At which pressure would the volume per atom of ZnHgS2 (P3m1) come to 22.47 Å³, within 0.06 Å³? We answered this with MACE-MPA-0 runs in MACE 0.3.16. The search was limited to the settings for which runs were possible, namely 0, 1, 2 and 3 GPa.

We started at 2 GPa, which gave 22.66 Å³. Because pressure lowers the volume per atom, and the value so far was too high, we moved to 3 GPa. It gave 22.35 Å³. No setting met the tolerance. The target of 22.47 Å³ lay between the results for 2 GPa and 3 GPa, which are neighbouring settings, but neither was close enough. The closest was 3 GPa, at 22.35 Å³, and a straight line between the two results reached the target at about 2.6 GPa.